Calculations with PET-OMat-S in UPET are used to find out which biaxial strain in the (110) plane brings the volume per atom of Na2CoNiAs2 (P-4m2) to 17.951 Å³, to within 0.020 Å³. No settings other than -2.25, -1.5, -0.75 and 0 % can be used in the calculations.

A first run is made at 0 %, and it gives 18.097 Å³.

Because stretching a crystal usually gives it more volume, and the value at this point is too high, it makes sense to move to −0.75 %. This run gave 17.944 Å³.

Since this lies within the tolerance, no further runs are needed.

If the runs are interpolated, the setting for exactly 17.951 Å³ comes out as about −0.716 %.